Using PBE in GPAW, I searched for the thickness of a film with (001) faces that gives NaF (rock salt) a band gap of 5.497 eV, within 0.008 eV. Only the settings 4.7, 7, 9.4 and 11.7 Å can be calculated here.

My first run is at 9.4 Å and yields 5.630 eV.

The value is too high. With only one run the direction is unknown, so I try 4.7 Å next, which gives 5.500 eV. This is within the tolerance, so I stopped after two runs.